For CuI (zinc blende), the task is to tune the biaxial strain in the plane normal to [111] until the energy above the undeformed crystal is 1.1 meV/atom, within 0.3 meV/atom. Each setting is calculated with r2SCAN in the unnamed code. We can run the calculation at +0.42, +0.83, +1.25, +2.08 and +2.5 %, but not at settings between these values.

A first run at +0.42 % yields 0.2 meV/atom. Our current value was too low. Physics helps here: the energy rises as the crystal is deformed further. That fixes the side of the next setting, +1.25 %, and the run there gave 2.1 meV/atom.

We now know the target falls between +0.42 % and +1.25 %. The run at +0.83 %, inside that range, gives 0.9 meV/atom. This lies close enough to the target value of 1.1 meV/atom, so no further runs are needed.